**Tuning the volume per atom of ScAlIn4N6 (P3m1) through the pressure**

The aim of this part of the work was to locate the pressure for which the volume per atom of ScAlIn4N6 (P3m1) equals 13.3 Å³ within a tolerance of 0.1 Å³. The calculations were carried out with LDA in CP2K 2026.2. Since runs are possible only at 0, 5, 10, 15 and 20 GPa, the answer is restricted to these values.

At 0 GPa, the initial run gives 14.2 Å³. It is known that pressure lowers the volume per atom. As the current result was too high, this pointed to 5 GPa as the next setting, and the run there gave 13.8 Å³. The straight line defined by the last two results crosses the target at approximately 11.3 GPa, so the next run was made at 10 GPa, the nearest available setting. It yields 13.4 Å³. This value lies within the tolerance, so the search was complete after three runs.

The table below lists all of the runs described above in the order in which they were performed.

| pressure (GPa) | volume per atom (Å³) |
|---|---|
| 0 | 14.2 |
| 5 | 13.8 |
| 10 | 13.4 |